### Ga3InSe4 (P3m1): finding the strain along [11-20] under uniaxial stress that gives the wanted band gap

Goal: a band gap of 0.65 eV for Ga3InSe4 (P3m1), within 0.02 eV, by adjusting the strain along [11-20] under uniaxial stress. Calculations: PBE+D3(BJ), the unnamed code. The only settings available for runs are -2.4, -1.2, 0, +1.2 and +2.4 %.

I began with 0 % and got 0.56 eV. The value is below the target. To see which direction raises it, I ran -1.2 % next and got 0.65 eV. This meets the target of 0.65 eV within the tolerance, and I stopped after two runs.